### Search over biaxial strain in the (0001) plane for a target minimum direct gap in Li2BrCl (P3m1)

The biaxial strain in the (0001) plane is sought at which Li2BrCl (P3m1) has a minimum direct gap of 6.85 eV (tolerance 0.01 eV). Runs are done with B3LYP in VASP 6.6.1. The crystal structures were relaxed with PBEsol beforehand. Calculations are restricted to the settings -1, 0, +1 and +2 %.

The first run, at −1 %, gives 6.77 eV. With 0 %, the next run gives 6.80 eV. This follows from the first run, which used the outermost setting and returned a value that was too low, so only one side of the range was left to search. A straight line through the last two runs reaches the target at about +1.7 %. The nearest available setting, +2 %, gives 6.86 eV. This agrees with the target within tolerance, which ends the search.